Let's find which of 8 crystals of space group P4/nmm reaches a band gap of 2.2 eV, within 0.1 eV. The band gap of each candidate comes from rev-vdW-DF2 in CP2K, one at a time.

We can start from what earlier calculations tell us, namely the formation energy of each candidate:

```
candidate  formation energy (eV/atom)
PdMoGe                          −0.06
SiSnTe                           0.21
BaGeF4                          −3.11
BaGeCl4                         −1.89
TiAg                            −0.04
Pb2SeS                          −0.65
TaMoN                           −0.98
BaGeBr4                         −1.64
```

For crystals of space group P4/nmm, the formation energy and the band gap have mostly moved in opposite directions in earlier results: a higher formation energy, a smaller band gap. That tells us where to look next.

For the first run we take BaGeCl4 and get 3.0 eV. Too high. We go to a higher formation energy and take BaGeBr4, whose formation energy is −1.64 eV/atom. That gives 2.3 eV. That meets the target of 2.2 eV within the tolerance, so this crystal is the answer. The search took two runs.